### A target mean nearest-neighbour distance for Ti (hcp) and the biaxial strain in the (10-10) plane that yields it

At which biaxial strain in the (10-10) plane does the mean nearest-neighbour distance of Ti (hcp) reach 2.867 Å, within 0.005 Å? We answer this with calculations using vdW-DF in SIESTA 5.4.2. The runs are limited to -2.4, -1.2, 0, +1.2 and +2.4 %.

The first run is at 0 %. It gives 2.903 Å.

The result so far is too high. We know that stretching a crystal usually moves its atoms apart. So the next run uses -1.2 %. It gives 2.867 Å.

The tolerance is met. The search took two runs in total.